Searching among crystals that contain antimony for a given bulk modulus

Among 11 crystals that contain antimony, we look for one whose bulk modulus is 50.0 GPa, to within 2.0 GPa. Each candidate is calculated in turn with PET-OMat-S, using UPET 0.3.1.

Previous calculations provide the volume per atom for all candidates. They are shown in the table that follows.

| candidate | structure | volume per atom (Å³) |
|---|---|---|
| Y2Ni2BiSb | R3m | 22.1 |
| CdFeCoSb2P6O24 | R3 | 13.1 |
| GaIn7Sb7N | Cm | 32.4 |
| Al5GaSb4AsP | Pm | 27.3 |
| Ni6SbSe2 | I4mm | 14.2 |
| In4SbAs3 | P-43m | 31.3 |
| AlGa4Sb3P2 | R3m | 26.4 |
| LiPd2Sb | Heusler | 16.2 |
| ZnSiSb2 | I-42d | 28.3 |
| GaIn4Sb4As | R-3m | 26.9 |
| Al6SbAs4P | Cm | 24.1 |

Among crystals that contain antimony, a larger volume per atom has mostly gone together with a lower bulk modulus in earlier results, and the search makes use of this.

Starting with Ni6SbSe2, we find a bulk modulus of 117.6 GPa. To bring the value down, we move to a larger volume per atom and take GaIn7Sb7N, at 32.4 Å³. The calculation gives 38.2 GPa. Joining the last two results by a straight line, we expect the target at a volume per atom of about 29.7 Å³. Among those left, ZnSiSb2 (28.3 Å³) is nearest and gives 49.6 GPa. This crystal satisfies the search, which ends here after three runs.